Using UPET and PET-OMat-S, we look for the biaxial strain in the (110) plane at which the calculated volume per atom of TiPt3 (Cu3Au type) equals 15.25 Å³, allowing a deviation of 0.01 Å³. The set of possible settings is fixed: runs can be made at -0.5, 0, +0.5 and +1 %, but not at any other value.

As a starting point we take 0 %, and the result is 15.35 Å³. Since the value is too high and stretching a crystal usually gives it more volume, there is no need to test settings on the other side. The next run, at -0.5 %, produces 15.26 Å³. This result is within the tolerance, which completes the search.